Calculations with PBE in the unnamed plane-wave code were used to find at which shear strain between [010] and [001] the mean nearest-neighbour distance of V2W5N7 (Amm2) came to 2.1460 Å, within 0.0005 Å. No runs were possible at settings other than 0, +1.5, +3 and +4.5 %.

At 0 %, the first result was 2.1520 Å. Because the first run had already used an extreme setting and its value was too high, the search could only move in one direction. The next run used +1.5 %, which gave 2.1494 Å. A straight line through the last two runs reached the target at about +3.5 %. The nearest available setting was +3 %, which gave 2.1461 Å. This met the target within the tolerance. In all, three runs were made.

The runs described above are collected in the table below, in the order in which they were performed.

| strain (%) | mean nearest-neighbour distance (Å) |
|---|---|
| 0 | 2.1520 |
| 1.5 | 2.1494 |
| 3 | 2.1461 |